### Search for the pressure that gives BaO (rock salt) a target maximum zone-centre phonon frequency without LO shift

The question is at which pressure the maximum zone-centre phonon frequency without LO shift of BaO (rock salt) reaches 101 cm⁻¹, within 3 cm⁻¹. Calculations with PBEsol in VASP 6.6.1 answer it. The set of accessible settings is limited to 0, 2, 4 and 8 GPa.

Run 1: 0 GPa. Result: 78 cm⁻¹.

Step one took the extreme setting. The value came out too low. This leaves settings on a single side. 2 GPa is chosen next. The result is 94 cm⁻¹.

Moving on in the same direction, the next run is at 4 GPa. The result is 107 cm⁻¹.

The settings 2 GPa and 4 GPa are neighbours in the range. The target of 101 cm⁻¹ lies between their results. Neither result is within the tolerance. The closer one is 4 GPa, with 107 cm⁻¹. A straight line between the two results reaches the target at about 3.1 GPa.

The following table gives every run described so far. The rows follow the order in which the runs were made.

```
pressure (GPa)  max. phonon at Γ, no LO shift (cm⁻¹)
0                                                 78
2                                                 94
4                                                107
```